Screening of crystals that contain antimony for a chosen value of the effective hole mass

Which of 12 crystals that contain antimony reaches an effective hole mass of 1.799 mₑ within 0.070 mₑ? I address this with r2SCAN calculations in VASP, one candidate after another. For the crystal structures, I relied on a prior relaxation performed with PBE.

The table gives the band gap of every candidate, as obtained in earlier calculations.

| candidate | band gap (eV) |
|---|---|
| Al2GaIn2Sb5 (Cm) | 0.54 |
| Nb2MnCoSb2 (R3m) | 0.44 |
| Al4SbAs3 (P-43m) | 1.12 |
| Ba4NaSb3O (I4/mcm) | 0.90 |
| TaBi2SbO8 (Immm) | 0.60 |
| NbSb2AsO10 (Amm2) | 1.71 |
| Al2Ga2SbAs3 (Pm) | 0.60 |
| Al3Sb2As (P3m1) | 0.74 |
| Al3Ga2SbAs4 (R3m) | 0.33 |
| Na3Li3Sb2 (P3m1) | 1.33 |
| Al3GaIn2Sb6 (C2) | 0.76 |
| LaLu2SbO6 (R32) | 1.22 |

In earlier results for crystals that contain antimony, candidates with a larger band gap mostly showed a larger effective hole mass. I choose the next candidate accordingly.

For the first candidate, Al3GaIn2Sb6, the calculation gives 0.110 mₑ.

Since the value is too low, the next candidate should have a larger band gap. I take NbSb2AsO10 (1.71 eV), which yields 1.820 mₑ.

I therefore take this crystal as the one I was looking for, since its result meets the target within the tolerance. In total I made two runs.